Setting the biaxial strain in the (0001) plane to obtain a given density for Bi4Sb2Te5Se (P3m1)

Using PBE+D3(BJ) in VASP, we determine the biaxial strain in the (0001) plane at which Bi4Sb2Te5Se (P3m1) attains a density of 7.63 g/cm³, to within 0.01 g/cm³. We compute this quantity only at 0, +1, +2 and +3 %.

Starting at 0 %, we obtain a value of 7.76 g/cm³. So far the value is too high. The known trend that stretching a crystal usually lowers its density points toward +1 %, and the run there produces 7.69 g/cm³.

The straight line through the two most recent points crosses the target at roughly +1.9 %. Running at +2 %, as close as the settings allow, gives 7.63 g/cm³. The result meets the tolerance, and no further runs are needed.